We look for the strain along [110] under uniaxial stress at which GaSb (I-4m2) has a mean nearest-neighbour distance of 2.8106 Å, within 0.0010 Å. The runs use PBEsol in VASP 6.6.1. Admissible settings: -2.25, -1.5, -0.75 and 0 %. No intermediate values can be computed.

A first calculation at 0 % returns 2.8340 Å.

With the value too high, the next setting is chosen on the side indicated by physics: stretching a crystal usually moves its atoms apart. This gives -0.75 %, with the result 2.8265 Å.

Fitting a straight line to the last two runs gives roughly -2.34 %. The closest setting is -2.25 %, where the value is 2.8111 Å.

The deviation from the target 2.8106 Å is within the tolerance. The search ends here.